Calculations with HSE06 in VASP 6.6.1, one candidate at a time, are to find which of 10 films with (10-11) faces has an ionisation energy of 4.9 eV within 0.2 eV. Earlier calculations supply the band gap of the candidates, which the table below collects.

| candidate | crystal structure | film | band gap (eV) |
|---|---|---|---|
| ZnGeO3(10-11) | R-3 | 16.5 Å | 3.615 |
| CaSnO3(10-11) | R-3 | 18.2 Å | 3.782 |
| SrTa2O6(10-11) | P-31m | 10.4 Å | 5.947 |
| GaSiO3(10-11) | P-31m | 10.1 Å | 4.765 |
| La2O3(10-11) | P-3m1 | 8.9 Å | 2.104 |
| SrMg2As2(10-11) | P-3m1 | 16.9 Å | 2.049 |
| Si(10-11) | P6_3/mmc | 10.3 Å, H-capped | 1.494 |
| TiZnO3(10-11) | R-3 | 16.7 Å | 4.631 |
| Sc6TeO12(10-11) | R-3 | 11.8 Å | 4.681 |
| MgGeO3(10-11) | R-3 | 16.4 Å | 4.332 |

In films with (10-11) faces, as earlier results show, the ionisation energy mostly rises with the band gap, being higher where the band gap is larger, and the choice follows this.

First, SrTa2O6(10-11) is calculated, giving 8.2 eV.

Since the result is too high, ZnGeO3(10-11) is taken next, with its smaller band gap of 3.615 eV. It gives 8.1 eV.

Too high. Moving to a smaller band gap, the next candidate is Si(10-11) (1.494 eV), which gives 5.0 eV.

The result meets the target of 4.9 eV within the tolerance, so this is the crystal sought.